Using VASP with PBEsol, 14 films with (11-20) faces are screened one at a time for an ionisation energy of 5.8 eV, within 0.1 eV. From earlier calculations, the band gap of each candidate is:

| candidate | crystal structure | film | band gap (eV) |
|---|---|---|---|
| Mg2Cd3Te5(11-20) | R3m | 9.2 Å | 1.80 |
| GaBSbN(11-20) | R3m | 3.5 Å | 1.37 |
| Ga4C3(11-20) | R-3m | 6.7 Å | 0.79 |
| Mg2Zn3S5(11-20) | R3m | 7.7 Å | 2.80 |
| ScInN2(11-20) | P3m1 | 5.3 Å | 0.93 |
| SrCaO2(11-20) | P-6m2 | 6.8 Å | 1.08 |
| InBP2(11-20) | R3m | 7.3 Å | 0.54 |
| Al2BAs3(11-20) | P3m1 | 9.5 Å | 0.51 |
| LiInS2(11-20) | R3m | 7.5 Å | 2.49 |
| InBAsN(11-20) | R3m | 3.5 Å | 1.67 |
| Al2InSb3(11-20) | P3m1 | 8.9 Å | 0.70 |
| ZnCdTeSe(11-20) | R3m | 8.6 Å | 1.48 |
| AgInTe2(11-20) | R-3m | 4.2 Å | 1.74 |
| MgAlInO4(11-20) | R3m | 8.2 Å | 1.90 |

For films with (11-20) faces, earlier results link a larger band gap to a higher ionisation energy in most cases. The choice of candidates follows that trend. Run 1: GaBSbN(11-20), with 4.9 eV. Since the result falls short, MgAlInO4(11-20) is chosen for its larger band gap of 1.90 eV. Result: 5.8 eV. Since this crystal fits, the search stops after two runs.